Calculations with PBE, performed in GPAW, were used to establish at which strain along [001] under uniaxial stress the uniaxial stress of Ga2SbAs (P-4m2) came to 0.345 GPa within a tolerance of 0.060 GPa. Only the settings -1, -0.5, +0.5 and +1 % were accessible to the calculations.

At -0.5 %, the initial calculation yielded -0.311 GPa.

The current value was too low, and because more stretching needs more tensile stress, the search turned to the side this implied. At +0.5 % the result was 0.316 GPa. With 0.316 GPa at +0.5 %, the target of 0.345 GPa was met. In total, two runs were made.